Target: longitudinal speed of sound of 2.9 km/s (tolerance 0.1 km/s). Candidates: 10 crystals of four elements. Method: MACE-MPA-0, MACE, one candidate per run.

Earlier calculations give the following mean nearest-neighbour distance for each candidate.

| candidate | structure | mean nearest-neighbour distance (Å) |
|---|---|---|
| GaInBiAs | Cm | 2.638 |
| TiNb2SiC4 | P3m1 | 2.003 |
| Ni2PdPtGe4 | Pm | 2.421 |
| Co2PdRu2Si10 | R3m | 2.371 |
| ScAlGa4N6 | Cm | 1.950 |
| LiGeNO | Pca2_1 | 1.831 |
| Cd3Hg2Te3Se2 | R3m | 2.775 |
| MnCoNi2B2 | Fmm2 | 2.125 |
| GdYH2O4 | Pm | 1.637 |
| Co6Ni2Si3Ge | Pm | 2.321 |

For crystals of four elements, earlier results indicate that the longitudinal speed of sound is mostly lower where the mean nearest-neighbour distance is larger. Candidates are selected accordingly.

The search starts with GdYH2O4, which gives 5.8 km/s. The value is too high. Co6Ni2Si3Ge, whose mean nearest-neighbour distance is larger at 2.321 Å, is calculated next and gives 6.5 km/s. The result for Co6Ni2Si3Ge moved away from the target, contrary to the rule of thumb. Mean nearest-neighbour distance is therefore not the only factor. Since the value is above the target, Cd3Hg2Te3Se2 is chosen for its larger mean nearest-neighbour distance (2.775 Å). Result: 2.9 km/s. This is the crystal being searched for, and the search ends.